Among 13 crystals of 5 elements, we looked for one with a band gap of 3.28 eV, allowing 0.10 eV, and evaluated the candidates one by one with PBEsol in GPAW.

We already had the mean atomic mass of each candidate, listed here.

```
candidate        structure  mean atomic mass (u)
Ba2Ca2BiAsS           I4mm                  95.8
Al3In3Sb2As2P2          Cm                  73.4
Mg2ZnCdW4O16            C2                  50.7
Mg2ZnCdS2O2             Pm                  40.3
Sr4ZrHfTi2O12         Pmm2                  45.4
CsKAgSbCl6          P4/nmm                  61.4
MgZnCd2Te2S2            P1                  79.2
Cu2HgSnSeS3             Cm                  77.7
Na2SiSnCO7          P2_1/m                  26.4
BaSrZrSnO6            P4mm                  53.1
Li4Al2Ga2Te5Se3         P1                  68.5
MgCdCu4Si2Se8           Pm                  67.4
Ba2Ca2MgPd3O8       P4/mmm                  51.6
```

Earlier results for crystals of 5 elements show that those with a higher mean atomic mass mostly have a smaller band gap, which guides the choice among these candidates. We started with MgZnCd2Te2S2, which gives 1.20 eV. The value is below the target, and the next candidate therefore has a lower mean atomic mass. For Sr4ZrHfTi2O12, with 45.4 u, the result is 2.81 eV. Joining the last two results by a straight line suggests a mean atomic mass of roughly 35.5 u. The closest remaining candidate is Mg2ZnCdS2O2, at 40.3 u, which yields 1.22 eV. Against the rule of thumb, Mg2ZnCdS2O2 took the value further from the target, which shows that the mean atomic mass alone does not decide the outcome. The search went on. Since the result is too low, we chose Na2SiSnCO7, whose mean atomic mass is lower at 26.4 u, and obtained 3.27 eV. This lies within the tolerance around the target of 3.28 eV, so this crystal is the one sought, found after four runs.